We want the share of In replaced by Ga at which InSe (R3m) has a density of 5.21 g/cm³, give or take 0.02 g/cm³. I used PBE+D3(BJ) in VASP 6.6.1 to find it. The settings available to me are 0, 25, 50, 75 and 100 %, and nothing in between.

I started at 25 %. That gives 5.41 g/cm³. The value is above the target. With a single run the direction is unclear, so I tried 50 %. That gives 5.32 g/cm³. From the last two runs, a linear estimate gives about 81 %. The closest available choice is 75 %. The result there is 5.20 g/cm³. That result meets the target within the tolerance. No further runs are needed.